**Biaxial strain in the (0001) plane and the volume per atom of Ge3Sn (P-3m1)**

We seek the biaxial strain in the (0001) plane at which Ge3Sn (P-3m1) has a volume per atom of 27.424 Å³, within 0.070 Å³. The answer comes from PET-OMat-S calculations in UPET 0.3.1. The available settings are -1.6, -0.8, 0, +0.8 and +1.6 %. No others can be used.

At −1.6 %, the first run yields 26.334 Å³. The current result is too low. Because stretching a crystal usually gives it more volume, the search turned to −0.8 %, which gave 26.678 Å³. Drawing a straight line through the last two results gives about +0.93 %. The run at +0.8 %, the nearest setting, yields 27.387 Å³. This is close enough to the target of 27.424 Å³. The search stops here.